For MoSi2 (I4/mmm), which shear strain between [001] and [110] gives a mean nearest-neighbour distance of 2.5623 Å, within 0.0020 Å? Each run is an r2SCAN+D3(BJ)-ATM calculation in the unnamed plane-wave code. Only the following settings are available: 0, +1.8, +3.6 and +5.4 %.

First run: 0 %, giving 2.5793 Å. A value that is too high at an end setting leaves one direction open. The search takes that direction. +3.6 % gives 2.5612 Å.

This meets the target: +3.6 %, with 2.5612 Å. It took two runs. For exactly 2.5623 Å, interpolation gives about +3.38 %.